In this exercise, the biaxial strain in the (001) plane is varied until the volume per atom of Cs2SnPbI6 (P4/m) lies within 0.100 Å³ of 45.584 Å³. The volume per atom is calculated with PBEsol in GPAW 26.7.0. For this exercise, the available settings are limited to -3, -2, -1 and 0 %.

The search begins at 0 %, which gives 46.296 Å³. So far the result is too high, and it is known that stretching a crystal usually gives it more volume. The search therefore continues with -2 % and obtains 44.891 Å³.

A straight line through the last two runs reaches the target at about -1.0 %. The nearest available setting is -1 %, which gives 45.589 Å³. The target of 45.584 Å³ is now met within the tolerance, and the search is complete.